Search over strain along [11-20] under uniaxial stress for the target density of In2Se3 (P-3m1)

Runs with r2SCAN+D3(BJ) in the unnamed plane-wave code determine at which strain along [11-20] under uniaxial stress the density of In2Se3 (P-3m1) equals 6.035 g/cm³, within 0.004 g/cm³. Our setup supports runs at -1.6, -0.8, 0, +0.8 and +1.6 % only.

A first run at 0 % returns 5.993 g/cm³.

Because stretching a crystal usually lowers its density, a result that is too low points to -1.6 % as the next setting. That run gives 6.034 g/cm³. This value falls within the tolerance, and the search concludes.